For V (bcc), the pressure is varied until the density of states near the Fermi level is within 0.01 states/eV per atom of 1.60 states/eV per atom. The runs use PBE in Quantum ESPRESSO. Only the following settings can be computed: 0, 5, 10 and 20 GPa.

A first run at 0 GPa yields 1.78 states/eV per atom.

The first run used the setting at one end of the range. Its value was too high. Only settings on one side are left, so 5 GPa is next. It gives 1.73 states/eV per atom.

The last two runs define a straight line that meets the target at about 18.0 GPa. Running at the nearest available setting, 20 GPa, gives 1.60 states/eV per atom.

The result lies close enough to the target of 1.60 states/eV per atom, so no further run is needed.

Runs described in this section are collected below in the order they were carried out.

| pressure (GPa) | DOS within 0.2 eV of the Fermi level (states/eV per atom) |
|---|---|
| 0 | 1.78 |
| 5 | 1.73 |
| 20 | 1.60 |